A chosen band gap sought among crystals of space group Cmc2_1

Among 10 crystals of space group Cmc2_1, one with a band gap of 3.7 eV within 0.1 eV is sought. LDA calculations in VASP, one candidate at a time. Prior structure relaxation: PBEsol. Candidates and their known mean atomic mass:

```
candidate  mean atomic mass (u)
MnS                          43
WP2                          82
Na2GeO3                      28
K2S3                         35
Hf2GeN2O3                    63
Ti2N2O                       28
Li2GeO3                      22
HfGeTe4                     127
NbVN2                        43
Ag2GeO3                      56
```

Among crystals of space group Cmc2_1, those with a higher mean atomic mass have mostly had a smaller band gap in earlier results, which guides the search. Candidate 1 is NbVN2, with a band gap of 0.0 eV. Since the result falls short, the next pick has a lower mean atomic mass: Li2GeO3 at 22 u, yielding 3.7 eV. Close enough to 3.7 eV, so this is the crystal sought.